## Searching crystals of space group C2/m for a target shear modulus

Which of 11 crystals of space group C2/m has a shear modulus of 107.2 GPa, within 4.0 GPa? We calculate the shear modulus for one candidate at a time with SevenNet-0 in SevenNet. Earlier calculations give the volume per atom for every candidate. These values are collected in the following table.

```
candidate	volume per atom (Å³)
NaLiMgGeO4	10.1
HfSi2GeO8	9.5
Cd2Pb3Te2Se3	29.6
Bi4PIO4	19.8
FeCo4	11.1
BaYbMg4Bi4	33.0
Fe2CoNi3Pd2	12.1
Ga4Ni3	14.5
Al2Ga2SnO8	11.3
Zn2CdGeSn2O8	13.4
Nb2W3	16.9
```

Within crystals of space group C2/m, earlier results show that the shear modulus is mostly lower when the volume per atom is larger. Candidates are chosen with this in mind.

The search begins with Nb2W3, which gives 32.0 GPa.

Since the value is below the target, the next choice is NaLiMgGeO4, whose volume per atom is smaller at 10.1 Å³. The result is 60.0 GPa.

The value is too low. HfSi2GeO8, with a smaller volume per atom of 9.5 Å³, comes next and gives 132.5 GPa.

This search ends after three runs with no match for the target of 107.2 GPa. By the search rule, the volume per atom of the wanted crystal should lie between 9.5 Å³ and 10.1 Å³. No candidate left on the list has a volume per atom there. The best result so far was that of HfSi2GeO8, at 132.5 GPa.